Finding the number of layers that gives GaS (R3m) a chosen electron affinity

We seek the number of layers at which GaS (R3m) has an electron affinity of 3.98 eV, to within 0.01 eV, and we use PBE+D3(BJ) in GPAW to find it. Our calculations admit no settings other than 1, 2, 3 and 4 layers.

The search opens with a run at 1 layer. It yields 3.77 eV. With the first run at the outermost setting and its value too low, all remaining settings lie on a single side. The calculation therefore continues with 2 layers, which yields 3.89 eV.

The direction is correct, yet the step falls short. The next run, at 4 layers, lies further on and yields 3.98 eV. This meets the target 3.98 eV within the tolerance and ends the search after three runs.